Problem: find the biaxial strain in the (001) plane at which the maximum atomic spin moment of SrCoO3 (cubic perovskite) reaches 2.15 μB within 0.01 μB. The maximum atomic spin moment is calculated with SCAN in VASP. Before the calculations reported here, each structure was relaxed using PBE. The set of permitted settings is restricted to -2.4, -1.6, -0.8 and 0 %.

Run 1: at -0.8 %, result 2.19 μB. Since the result lies above the target and one run fixes no direction, a further run is made at -2.4 %. It yields 2.13 μB. A straight line through the two most recent runs puts the target at roughly -1.87 %. The next run uses -1.6 %, the closest possible setting, and yields 2.16 μB. With this result the target of 2.15 μB is reached within the tolerance, and the search stops.